**Finding the share of Ge replaced by C that gives SiGe (zinc blende) the wanted Debye temperature**

Let's find, for SiGe (zinc blende), the share of Ge replaced by C at which the Debye temperature is 441.5 K, allowing 6.0 K either way. The calculations are done with PET-OMat-S in UPET. Before guessing, remember that the setting can only be 0, 25, 50, 75 and 100 %, because those are the runs we are able to do.

First we try 100 %, which gives 1142.9 K. Look at where we started: an end of the range, and the value was already too high. Only one direction is left, so we go to 50 %, which gives 496.1 K. Still short of the target after that step, so the next run goes further, to 25 %. It gives 454.4 K. Right direction, but not far enough yet. Next is 0 %, further along, with 438.9 K. Here the result is inside the tolerance, and the search is done after four runs.

All the runs just described are collected below, in the order they were carried out.

```
share replaced (%)  elastic Debye temperature (K)
100                                        1142.9
50                                          496.1
25                                          454.4
0                                           438.9
```